Calculations with PET-MAD-S 1.6 in UPET seek the biaxial strain in the (001) plane at which the in-plane stress of BaSrZr2O6 (P4/mmm) equals -2.5 GPa, within 0.5 GPa. Runs can be made at -1.5, -0.75, +0.75 and +1.5 % only.

At -1.5 %, the first result is -5.9 GPa.

The last result was too low. In general, more stretching needs more tensile stress. This led to -0.75 % as the next setting, with a result of -2.8 GPa. This is close enough to the target. The search took two runs in all.